### A target effective hole mass among crystals of four elements

Among 11 crystals of four elements, one with an effective hole mass of 0.9 mₑ is sought, within 0.1 mₑ. The candidates are calculated one by one with r2SCAN in the unnamed code. Previously calculated values of the minimum direct gap are shown below. Each row is one candidate.

| candidate | structure | minimum direct gap (eV) |
|---|---|---|
| YScIn2N4 | R-3m | 2.383 |
| AlCd2AuSe4 | I-42m | 0.683 |
| YAl2InN4 | P-42m | 2.291 |
| Ga2Cu2Se3S | C2 | 0.735 |
| Al2Ga3InAs6 | P31m | 0.899 |
| LiInCo4Se8 | F-43m | 0.866 |
| Li2TaSbO6 | R-3 | 4.148 |
| InBSbP | R3m | 0.804 |
| ZnCdHgSe3 | P3m1 | 0.406 |
| Al4SbAsP2 | Pm | 0.964 |
| ZnGePbSe4 | I-4 | 1.315 |

Among crystals of four elements, a larger minimum direct gap usually goes with a larger effective hole mass. The search uses this to pick the next candidate.

The first candidate is AlCd2AuSe4. Its effective hole mass comes out as 0.3 mₑ. This is too low. So a crystal with a larger minimum direct gap is next: YAl2InN4, with 2.291 eV. It gives 1.6 mₑ. A linear estimate from the last two results points to a minimum direct gap near 1.425 eV. The closest remaining candidate is ZnGePbSe4 (1.315 eV). Its result is 0.9 mₑ. The result is within the tolerance of the target. This crystal is the answer, found after three runs.